This entry tracks a search for the pressure that brings the band gap of RbK2BiCl6 (Fm-3m) to 3.44 eV, within 0.02 eV, using PBEsol calculations in GPAW 26.7.0. Bear in mind that we can only look at 0, 1.5, 3 and 4.5 GPa, since those are the settings for which runs can be done here.

The search begins at 0 GPa, which gives 3.75 eV. The first run sat at one end of the available settings and its value came out too high. That leaves only the settings on one side, so the next run uses 3 GPa, which gives 3.49 eV. That moved toward the target without reaching it. Going further, to 4.5 GPa, gives 3.37 eV. Neither 3 GPa nor 4.5 GPa gives a result within the tolerance, although these two neighbours enclose the target of 3.44 eV. A straight line between their results reaches the target near 3.6 GPa. The best available setting is 3 GPa, which gives 3.49 eV.

Each run discussed above appears in the table below, in the order it was performed.

| pressure (GPa) | band gap (eV) |
|---|---|
| 0 | 3.75 |
| 3 | 3.49 |
| 4.5 | 3.37 |